I looked for the biaxial strain in the (0001) plane that brings the minimum direct gap of Al2GaN3 (P3m1) to 2.440 eV, within 0.020 eV, using PBEsol in FLEUR MaX-R8.1. The atomic positions and cells were relaxed with PBE first, and the calculations here were run on those structures. For reference, the setup only allows runs at 0, +1, +2 and +3 %.

Starting at 0 %, the result is 2.783 eV. That first value was too high, and because it came from the setting at the edge of the range, there's just one direction left to try. +1 % came next and gave 2.709 eV. That moved the right way but not far enough, so the next run is further on, at +2 %. It gives 2.622 eV.

The value moved towards the target without reaching it, so +3 %, further along, is next. It comes out at 2.433 eV. That sits within the tolerance of the target, so no further runs are needed. Total: four runs. Interpolated between the runs, the setting for exactly 2.440 eV is about +2.96 %.